# Dependence of the lattice parameter c of In2NiCu2Ag (P-6m2) on pressure

We searched for the pressure at which the lattice parameter c of In2NiCu2Ag (P-6m2) equals 5.4630 Å to within 0.0040 Å. All runs used PBE as implemented in Quantum ESPRESSO 7.5. Calculations are available only at 0, 1.5, 3 and 4.5 GPa.

At 0 GPa, the first calculation gave 5.4908 Å. So far the result is too high. It is known that pressure usually shortens the lattice parameters. The search therefore moves to 3 GPa. There the value is 5.4351 Å. The last two runs define a straight line that meets the target at roughly 1.5 GPa. The nearest setting we could use was 1.5 GPa, and it gave 5.4633 Å. This meets the tolerance. In total, the search required three runs.